We determine the strain along [110] under uniaxial stress at which CuI (P4/nmm) attains a transverse strain of -0.982 % to within 0.100 %, using r2SCAN+rVV10 in VASP 6.6.1. Runs can be carried out only at -2, -1, +1 and +2 %, with no intermediate settings.

The search begins at -1 %, with a result of 0.531 %. +1 % is chosen next because the value is too high and a crystal that is stretched in one direction usually shrinks across it. This run gives -0.553 %.

Drawing a straight line through the last two results points to about +1.8 %. The run at +2 %, closest to this, gives -1.041 %. No further adjustment is required, as this result meets the tolerance.